**Tuning the longitudinal speed of sound of AlRu (CsCl type) by share of Ru replaced by Co**

For AlRu (CsCl type), the question was at which share of Ru replaced by Co its longitudinal speed of sound would equal 7.183 km/s, to within 0.030 km/s. Runs with PBEsol in VASP were made to answer it. Runs were possible at 0, 25, 50, 75 and 100 % and at no intermediate or further settings.

At 0 %, the first run gave 6.826 km/s. Since the first run was at the limit of the range and gave too low a value, every remaining candidate lay on one side of it. The following run used 50 % and returned 7.177 km/s. That value was close enough to 7.183 km/s, and no further runs were made. In total the search took two runs.